Selecting from crystals of space group P3m1 by volume per atom

Our task is to find, among 16 crystals of space group P3m1, a crystal whose volume per atom is 11.875 Å³, within 0.600 Å³. Each candidate is calculated in turn with PBEsol, using GPAW 26.7.0.

For every candidate the mean atomic mass is known beforehand, and we list it below.

```
candidate   mean atomic mass (u)
TiTaVC3                    52.63
TiMo2SiC4                  39.49
GaAlAs2                    61.64
Cd3SiS                     79.47
Zr3Ti3C4                   46.53
HfSi3C4                    38.85
TiMo3C3N                   48.22
Zn2Cd2TeS3                 72.42
MgZnSeS                    50.18
Zn2CdHgTe4                119.27
CoNiRuSi6                  43.02
MgHg5S6                   101.63
MgHg2S3                    86.94
Zn3SeS2                    56.54
OsPbAsP                   125.83
Al2CuPt                    78.15
```

For crystals of space group P3m1, earlier results suggest that mean atomic mass and volume per atom mostly rise together. A candidate with a higher mean atomic mass is therefore likely to have a larger volume per atom, and we choose accordingly.

Starting with Zr3Ti3C4, we obtain 13.741 Å³. The result is above the target. We therefore try HfSi3C4, with a lower mean atomic mass of 38.85 u, and obtain 11.710 Å³. This is the crystal we were looking for, and the search ends here after two runs.